The biaxial strain in the (001) plane that brings the volume per atom of GaIn3Te4 (I422) to 33.62 Å³ ± 0.10 Å³ is sought, using PET-MAD-S 1.6 in UPET. Runs are possible only at 0, +1.5, +3 and +4.5 %.

Starting at 0 % gives 32.17 Å³. The value is too low. Since stretching a crystal usually gives it more volume, the next run uses +3 %, which gives 33.58 Å³. The result lies within the tolerance, and no further runs are needed.